Our aim is an electron affinity of 4.691 eV for TiO2 (I4_1/amd), within 0.020 eV, by choosing the thickness of a film with (001) faces. We find the right setting through PBE calculations done with GPAW. Only the following settings can be computed: 4.9, 7.3, 9.7 and 12.1 Å.

The first run, at 12.1 Å, gives 4.790 eV.

Too high at the first, end-of-range setting. That leaves settings on one side only. The next, 7.3 Å, gives 4.690 eV.

With this, the target of 4.691 eV is met within the tolerance, and we stop.